### TaAlCo (Cmmm): lattice parameter c as a function of pressure

Which pressure gives TaAlCo (Cmmm) a lattice parameter c of 3.686 Å? The tolerance is 0.001 Å. Runs with PBEsol in VASP 6.6.1 settle this. Only the settings 0, 1.5, 3 and 4.5 GPa are available for runs.

At 0 GPa the result is 3.695 Å.

It is known that pressure usually shortens the lattice parameters. The value reached so far is too high. The next run therefore uses 1.5 GPa. Its result is 3.686 Å.

The target is met at 1.5 GPa. The value there is 3.686 Å. The search used two runs.